# Finding a crystal with a given density among crystals of space group P-3m1

Aim of this series: pick out, from 8 crystals of space group P-3m1, a crystal with a density of 3.4 g/cm³ within 0.2 g/cm³, calculating one candidate at a time with PBE in VASP.

Known beforehand, the mean atomic mass of each candidate is listed below.

| candidate | mean atomic mass (u) |
|---|---|
| Ca9Ge2SnO3 | 44.84 |
| Mg3P2 | 26.97 |
| SrCd2Sb2 | 111.19 |
| HfTa5C6 | 96.28 |
| Si3C | 24.07 |
| Au2Ge2S5 | 77.72 |
| ZrNb2CN2 | 52.84 |
| Sn3Se2S | 91.02 |

Among crystals of space group P-3m1, a higher mean atomic mass had mostly gone with a higher density in earlier results. The search was steered by this.

1. The search began with Si3C. Result: 2.7 g/cm³.
2. Since the value was too low, the next candidate needed a higher mean atomic mass. Mg3P2, at 26.97 u, was run and gave 2.3 g/cm³.
3. The result for Mg3P2 moved away from the target, against the rule of thumb, so the mean atomic mass was not all that counted. The search went on. To bring the value up toward the target, a higher mean atomic mass was tried: Ca9Ge2SnO3, at 44.84 u, which gave 3.4 g/cm³.

That matched the target of 3.4 g/cm³ within the tolerance, and the search among crystals stopped here.